# Search among films with (100) faces that contain oxygen for a specified minimum direct gap

For 9 films with (100) faces that contain oxygen, the task is to find one whose minimum direct gap equals 2.5 eV within 0.1 eV, by calculating the minimum direct gap of single candidates in SIESTA 5.4.2 with LDA.

For each candidate, the mean nearest-neighbour distance has been obtained in earlier calculations. These values are listed here.

| candidate | crystal structure | film | mean nearest-neighbour distance (Å) |
|---|---|---|---|
| ZnO(100) | P4_2/mnm | 5.5 Å | 1.852 |
| Ca2SnO4(100) | Pbam | 8.6 Å | 2.122 |
| Ga2O3(100) | C2/m | 6.0 Å | 1.857 |
| GeSnO4(100) | Cmmm | 9.8 Å | 1.914 |
| HfWO4(100) | P4/nmm | 3.5 Å | 1.966 |
| GeO2(100) | rutile | 9.0 Å | 1.857 |
| TiO2(100) | Pbcn | 6.9 Å | 1.830 |
| HfTiO4(100) | I-4m2 | 7.8 Å | 1.887 |
| SnO2(100) | rutile | 9.5 Å | 2.043 |

The choice of candidates is guided by earlier results for films with (100) faces that contain oxygen, in which a larger mean nearest-neighbour distance mostly goes with a smaller minimum direct gap. GeSnO4(100) was calculated first and yielded 0.4 eV. Being below the target, the result points to a smaller mean nearest-neighbour distance. For TiO2(100) (mean nearest-neighbour distance 1.830 Å), the calculation gave 2.6 eV. This is within the tolerance of the target, so this crystal is the one sought, and the search was ended after two runs.